# Which of the crystals that contain fluorine has the wanted band gap

The task is to find, among 15 crystals that contain fluorine, one whose band gap equals 2.10 eV within 0.20 eV. Calculations with PBE in Quantum ESPRESSO 7.5 are done one candidate at a time.

The table below gives the formation energy of each candidate, taken from earlier calculations.

```
candidate	structure	formation energy (eV/atom)
Li2AgF3	P-3m1	-2.295
Ag2F	CdI2 type	-0.717
Cs3NiF5	P4/mbm	-2.369
VBiN2F2	Cmmm	-0.809
CsPbIF2	P4/mmm	-1.934
KGaF4	I-4m2	-2.660
K4LiGaF8	C2/m	-2.779
LiAgF2	P3m1	-1.915
CsInPb2F6	R3	-2.318
Pd4S5F3	Imm2	-0.322
CaHF	half-Heusler	-2.233
LiMgAlF6	P-31c	-3.462
Hg2AsF	R3m	-0.405
RbKCu2F6	Fm-3m	-2.071
BaSr3Cl4F4	I4mm	-3.264
```

For crystals that contain fluorine, earlier results indicate that the formation energy and the band gap tend to move in opposite directions. This informs which candidate to try. The search starts with LiMgAlF6, which gives 7.62 eV. Too high. We move to a higher formation energy and select VBiN2F2, with -0.809 eV/atom. There the value is 0.00 eV. The last two results define a straight line. It reaches the target at a formation energy of about -1.540 eV/atom. Among those left, LiAgF2 is closest, at -1.915 eV/atom, and gives 1.66 eV. On a linear estimate, the target corresponds to a formation energy of about -2.208 eV/atom. The nearest remaining candidate is CaHF, with a formation energy of -2.233 eV/atom. It yields 4.68 eV. A linear estimate from the last two results points to a formation energy near -1.961 eV/atom. The closest candidate left is CsPbIF2, with -1.934 eV/atom. Its value is 2.19 eV. With this result the target is met. The search ends here.